The task: among 13 crystals of space group I-42m, find one with a band gap of 1.645 eV, within 0.100 eV. Each candidate takes a TPSS calculation in VASP, run one after another. Before these calculations, the structures had been relaxed with a different method, PBEsol. We already have the mean atomic mass for all of them, as listed below.

| candidate | mean atomic mass (u) |
|---|---|
| AlGa2InAs4 | 72.62 |
| CoCu2SiS4 | 42.79 |
| BeHg3O4 | 84.35 |
| LaLuAl2O6 | 46.38 |
| Cu2HgSnS4 | 71.83 |
| LaScAl2O6 | 33.38 |
| SiGe5Sn2 | 78.58 |
| BaSrZr2O6 | 50.34 |
| AlGa2InP4 | 50.64 |
| LaAl2BiO6 | 49.78 |
| Zn3BeO4 | 33.64 |
| Ag2HgSnSe4 | 106.37 |
| Cu2HgSnSe4 | 95.28 |

For crystals of space group I-42m, earlier results suggest that the band gap is mostly smaller when the mean atomic mass is higher. We let this guide the search. Starting with LaAl2BiO6, we get a band gap of 2.636 eV. To come down, we choose Cu2HgSnS4, whose mean atomic mass is higher, at 71.83 u. Its result is 0.000 eV. Draw a straight line through the last two results: it reaches the target at a mean atomic mass of about 58.07 u. Among those left, AlGa2InP4 with 50.64 u is nearest. Its result is 1.653 eV. This crystal meets the target within the tolerance, and the search ends after three runs.